The aim is to find the pressure at which MgGa2SiO6 (P-6m2) has a minimum direct gap of 0.70 eV to within 0.01 eV. Each run is a PBE calculation in VASP. Runs are restricted to 0, 1.5, 3 and 4.5 GPa, with no intermediate settings possible.

We start at 0 GPa and obtain 0.61 eV. Too low a value from the first run, made at the outermost setting, leaves one side to search. Running 3 GPa next yields 0.78 eV. A linear estimate from the last two points gives about 1.6 GPa. The closest setting available, 1.5 GPa, gives 0.71 eV. This is within the tolerance, so the search ends after three runs.